This search looks for a crystal with a mean nearest-neighbour distance of 2.5137 Å, within 0.0400 Å, among 9 crystals of space group P-3m1. Each candidate in turn gets a SevenNet-0 calculation in SevenNet 0.13.0.

For all candidates, the mean atomic mass is available beforehand, as listed below.

| candidate | mean atomic mass (u) |
|---|---|
| BaMg2N2 | 42.8 |
| ZnMoN2 | 47.3 |
| Ba2CaSn3O9 | 54.3 |
| Co2NiSi6 | 38.3 |
| CoRh | 80.9 |
| Sn3TeSe2 | 106.9 |
| Pb3SeS2 | 127.4 |
| Ba3RuSn2O9 | 59.6 |
| TiSnO4 | 38.4 |

The search draws on earlier results for crystals of space group P-3m1, which show that a higher mean atomic mass mostly comes with a larger mean nearest-neighbour distance.

First, we calculate TiSnO4 and obtain 1.8450 Å. This is too low, so the next candidate has a higher mean atomic mass: CoRh, at 80.9 u. It gives 2.5141 Å. This meets the target of 2.5137 Å, and the search stops after two runs.